**Determination of the pressure at which BaAgBi (P6_3/mmc) attains a prescribed volume per atom**

The aim is to find the pressure that brings the volume per atom of BaAgBi (P6_3/mmc) to 33.70 Å³, within 0.09 Å³. This is done by a sequence of calculations with PET-OMat-S in UPET. The settings open to calculation are restricted to 0, 0.5, 1 and 1.5 GPa.

At 0 GPa, the first run yields 34.36 Å³. The value obtained so far is too high. Since pressure lowers the volume per atom, the next run is made at 0.5 GPa, which gives 33.73 Å³. This is within the tolerance, and the search ends.